To find which of 11 crystals of space group Cm has a band gap of 0.30 eV within 0.05 eV, I calculated the candidates one by one using VASP at the TPSS level. I took the structures from an earlier relaxation with PBEsol.

The search draws on the known mean atomic mass of each candidate, given in this table.

| candidate | mean atomic mass (u) |
|---|---|
| Sc4GaInN6 | 37.37 |
| Ge3SnS4 | 58.10 |
| Al2GaIn2P5 | 50.82 |
| Al3Ga2BSb6 | 80.15 |
| Al2In3P5 | 55.33 |
| Ge4SnTe5 | 104.72 |
| ScAlGaInO6 | 35.25 |
| Zn10TeSe8S | 72.26 |
| Al6Ga4InBSb12 | 84.48 |
| Ca2Si2As2PBr3 | 55.69 |
| Zn3HgTe2S2 | 89.51 |

The choice was guided by earlier results for crystals of space group Cm, in which a higher mean atomic mass mostly came with a smaller band gap.

A first calculation for Sc4GaInN6 gave 1.03 eV. This is too high, so I turned to a crystal with a higher mean atomic mass: Ge3SnS4, whose mean atomic mass is 58.10 u. It gave 0.32 eV. That places the crystal within the tolerance, and the search among the candidates ended there.